For SrCaSn2O6 (P4/mmm), the pressure is sought that brings the density to 5.884 g/cm³, within 0.010 g/cm³, using PBEsol calculations in the unnamed code. Only the settings 0, 1.5, 3 and 6 GPa can be computed.

The first run, at 0 GPa, gives 5.811 g/cm³.

So far the result is too low. Because pressure raises the density, the search moves to 1.5 GPa. The result there is 5.865 g/cm³.

The step helped but did not reach the target. A run further on, at 3 GPa, yields 5.916 g/cm³.

Between 1.5 GPa and 3 GPa the result crosses 5.884 g/cm³, yet neither setting falls within tolerance. The nearer of the two is 1.5 GPa, giving 5.865 g/cm³. Interpolating linearly between them gives about 2.1 GPa for the target.